This work finds, by MACE-MPA-0+D3(BJ) calculations with MACE, the biaxial strain in the (001) plane for which the mean nearest-neighbour distance of BiSb3Te3Se3 (R3m) equals 2.9589 Å to within 0.0010 Å. Runs are available at 0, +0.8, +1.6 and +2.4 % and at no intermediate values.

Initially, at +2.4 %, the value is 2.9682 Å. At this stage the result is too high. It is known that stretching a crystal usually moves its atoms apart. The search therefore moves to +0.8 %, which yields 2.9566 Å. The results at +0.8 % and +2.4 % bracket the target. At +1.6 %, between them, the value is 2.9624 Å. Between the adjacent settings +0.8 % and +1.6 %, the results enclose the target of 2.9589 Å. Neither lies within the tolerance, however. The best available setting is +0.8 %, giving 2.9566 Å. A linear estimate puts the target at roughly +1.12 %.